Among 13 crystals that contain tellurium, we search for one with a density of 5.989 g/cm³, within 0.100 g/cm³. Candidates are calculated one at a time with PBE in the unnamed plane-wave code. Each candidate's mean atomic mass is already available, as listed below.

| candidate | mean atomic mass (u) |
|---|---|
| Zn3CdTe2SeS (Cm) | 84.35 |
| CdSnTeS (R3m) | 97.69 |
| HgPb2Te2Se (P-3m1) | 158.19 |
| GeSn3Te4 (Pm-3m) | 117.39 |
| Sc2GeTe2S2 (Imm2) | 68.84 |
| MgCd3HgTe5 (Imm2) | 120.01 |
| Pb4Te2SeS (C2) | 149.38 |
| Mg3Cd2Te3Se2 (Cm) | 83.85 |
| NaInTeS (Pmm2) | 74.37 |
| MnCdTe2 (R3m) | 105.64 |
| BaSnTeO2 (P4/mmm) | 83.13 |
| Hg4Sn2TeSeS4 (Amm2) | 114.55 |
| Cd4TeSe3 (P-43m) | 101.77 |

For crystals that contain tellurium, earlier results show mean atomic masses and densities rising together in most cases, and the choice of candidates follows this. The density of Mg3Cd2Te3Se2, the first candidate, comes out as 4.329 g/cm³. This is too low, so a crystal with a higher mean atomic mass is next: GeSn3Te4, at 117.39 u. It gives 6.176 g/cm³. Linear estimation from the last two results suggests a mean atomic mass near 113.99 u. Among the remaining crystals, Hg4Sn2TeSeS4 with 114.55 u is closest and gives 7.668 g/cm³. The result for Hg4Sn2TeSeS4 runs against the rule of thumb and away from the target, showing that more than the mean atomic mass counts. The search goes on. Since the value exceeds the target, Zn3CdTe2SeS follows, with a lower mean atomic mass (84.35 u) and a result of 5.185 g/cm³. A straight line through the last two points meets the target at a mean atomic mass of about 94.13 u, so CdSnTeS (97.69 u) is next. It gives 6.043 g/cm³. With the target of 5.989 g/cm³ met within tolerance, this crystal ends the search. In total, five runs were made.